The task is to find which of 12 crystals of space group I-4m2 has an effective electron mass of 0.218 mₑ, within 0.020 mₑ. The effective electron mass is calculated for one candidate at a time with r2SCAN in GPAW 26.7.0.

From previous calculations, the following values of the band gap are known for the candidates.

```
candidate  band gap (eV)
ScTaO4              3.23
Zn3SeS2             2.36
NaLiPtH4            2.56
AlIn2Sb2P           0.65
CaMgNCl             1.98
KAlF4               7.54
KGaF4               6.16
YScIn2N4            1.58
Al3Sb2As            1.35
KInF4               4.87
ZnCd2S3             1.74
ScNbSi2O8           3.38
```

For crystals of space group I-4m2, previous results indicate that the effective electron mass is mostly larger when the band gap is larger. This is used to order the candidates.

Starting with Al3Sb2As, the result was 0.191 mₑ. The value lies below the target. The next calculation was for YScIn2N4, which has a larger band gap (1.58 eV), and the result was 0.213 mₑ. This identifies the crystal in question, and no further candidates were examined.